One candidate at a time, PET-MAD-S 1.6 calculations in UPET are used to find which of 14 crystals that contain niobium reaches a transverse speed of sound of 2.51 km/s, to within 0.09 km/s. Known mean atomic masses of the candidates:

| candidate | structure | mean atomic mass (u) |
|---|---|---|
| LiNbO3 | R3c | 29.6 |
| TaNb3N4 | Imm2 | 64.5 |
| NaLiNb2O4 | P-3m1 | 35.0 |
| NbC | zinc blende | 52.5 |
| TiNbC2 | P4/mmm | 41.2 |
| TaNbMo2 | Heusler | 116.4 |
| Hf3Nb5C7N | Amm2 | 68.6 |
| NbV2C3 | Immm | 38.5 |
| NbMoCN | Pmm2 | 53.7 |
| Hf2Nb3CN4 | Cm | 70.4 |
| Nb4WSi5 | R-3m | 69.6 |
| TaNbRuC | P-6m2 | 96.7 |
| Nb2PbO6 | P-31m | 54.3 |
| HfTaNb2N4 | P-6m2 | 75.2 |

For crystals that contain niobium, a higher mean atomic mass has mostly been found together with a lower transverse speed of sound in earlier results. The next candidate was selected on this basis.

1. First run, NbMoCN: transverse speed of sound 4.60 km/s.
2. To bring the value down, TaNbMo2 is calculated (mean atomic mass 116.4 u, higher): 2.53 km/s.

The crystal sought is therefore this one. No further candidates were examined.